### GaSb (zinc blende): thickness of a film with (110) faces required for a specified ionisation energy

This search looks for the thickness of a film with (110) faces that brings the ionisation energy of GaSb (zinc blende) to 4.78 eV, to within 0.01 eV, using LDA calculations in GPAW 26.7.0. The crystal structures were relaxed beforehand with a different method, PBE. Runs are available only at the following settings: 4.4, 6.6, 8.8 and 11 Å.

At 11 Å, the first run yields 4.74 eV. With the first run at an end of the range and its value too low, only one direction is left to explore. The workflow continues with 8.8 Å: 4.77 eV. With this result inside the tolerance, the workflow finishes after two runs.